This entry searches 14 crystals that contain ruthenium for a maximum zone-centre phonon frequency without LO shift of 458 cm⁻¹ within 10 cm⁻¹. Each candidate is calculated in turn with PET-OMat-S in UPET.

The mean atomic mass is already known for each candidate:

| candidate | structure | mean atomic mass (u) |
|---|---|---|
| Rh2Ru5 | C2/m | 101.60 |
| NiCuRu2 | Pmmm | 81.09 |
| Fe3RuSi4 | R3 | 47.62 |
| Ir3RuSi8 | Cmmm | 75.20 |
| Co5Ir5Ru2 | P3m1 | 121.49 |
| Ni4Pt3RuSi8 | Pm | 71.61 |
| CoNiRu2 | P4/mmm | 79.94 |
| NiRuSi2 | Pmc2_1 | 53.98 |
| Al2CoRu | Heusler | 53.49 |
| ZrNb2Ru2N5 | Imm2 | 54.92 |
| AlRu2W | Heusler | 103.24 |
| InRu | CsCl type | 107.94 |
| TiNiIrRu | P4mm | 99.96 |
| CoRu2Mo | P-6m2 | 89.26 |

The candidates are crystals that contain ruthenium. Earlier results for crystals that contain ruthenium indicate that a higher mean atomic mass mostly comes with a lower maximum zone-centre phonon frequency without LO shift, and this guides which candidate is tried.

First candidate: Ir3RuSi8, giving 366 cm⁻¹. The next candidate, ZrNb2Ru2N5, has a lower mean atomic mass of 54.92 u and gives 556 cm⁻¹. A straight line through the last two results puts the target at a mean atomic mass of about 65.38 u. Ni4Pt3RuSi8 comes nearest among those left (71.61 u) and gives 466 cm⁻¹. The search stops here, since this crystal meets the target. Total: three runs.